### Biaxial strain in the (100) plane and the mean nearest-neighbour distance of NiPdSi2 (Pmc2_1)

The task is to find the biaxial strain in the (100) plane at which NiPdSi2 (Pmc2_1) has a mean nearest-neighbour distance of 2.3416 Å, within 0.0010 Å. The runs use PBE in VASP 6.6.1. Only the following settings are available: -3, -2, -1 and 0 %.

At 0 %, the first run gives 2.3492 Å.

Because stretching a crystal usually moves its atoms apart and the current value is too high, the next setting to try is -2 %. This yields 2.3350 Å.

From the last two runs, a straight line puts the target at about -1.1 %. At -1 % the value is 2.3422 Å.

The tolerance is met. The search stops here.

The table lists all runs described above, in the order they were made.

```
strain (%),mean nearest-neighbour distance (Å)
0,2.3492
-2,2.3350
-1,2.3422
```